Calculations with PBEsol, run in GPAW 26.7.0, are used to find the biaxial strain in the (001) plane at which SiGeO4 (C2) has a minimum direct gap of 4.513 eV to within 0.007 eV. No settings other than -1, -0.5, 0, +0.5 and +1 % are available for calculation.

The first run, at 0 %, gives 4.466 eV. Too low, but a single run cannot show which way to go. A second run at +1 % gives 4.374 eV. A straight line through the last two runs reaches the target at about −0.51 %. The nearest available setting is −0.5 %, which gives 4.473 eV. The straight line through the two most recent runs meets the target at about −1.11 %. At −1 %, the nearest setting, the result is 4.512 eV. That is close enough to 4.513 eV, and the search finishes here.